Band gap of SiC (R3m) as a function of strain along [0001] under uniaxial stress

We want the strain along [0001] under uniaxial stress that brings the band gap of SiC (R3m) to 1.898 eV. A deviation of up to 0.007 eV is accepted. The runs use LDA, in SIESTA. Before these calculations, each crystal structure had been relaxed with r2SCAN. The available settings are 0, +1.2, +2.4 and +3.6 %. No others can be run.

The first run is at +3.6 %. It gives 1.795 eV.

The first setting was the outermost one available. Its value was too low. So the remaining choices all lie on one side. We try +2.4 % next and obtain 1.848 eV.

On a straight line through the last two results, the target lies at about +1.3 %. At +1.2 %, the nearest available setting, we get 1.897 eV.

That lies within the tolerance. The search is complete after three runs.